**The lattice parameter a of CuInS2 (I-42d) as a function of pressure**

Calculations with CHGNet 0.3.0+D3(BJ) in the chgnet package are used to answer one question: at which pressure does CuInS2 (I-42d) reach a lattice parameter a of 5.448 Å, within 0.005 Å? Runs can only be made at 0, 1.5, 3, 4.5 and 6 GPa.

Our first run is at 0 GPa. It yields 5.467 Å.

Here the result is too high. Since pressure usually shortens the lattice parameters, we can tell where to look rather than guess. The next run uses 3 GPa, and it yields 5.436 Å.

From the last two points, a straight line predicts the target at roughly 1.8 GPa. At 1.5 GPa, the nearest available setting, we get 5.449 Å.

That value is near enough to the target, so we stop after three runs.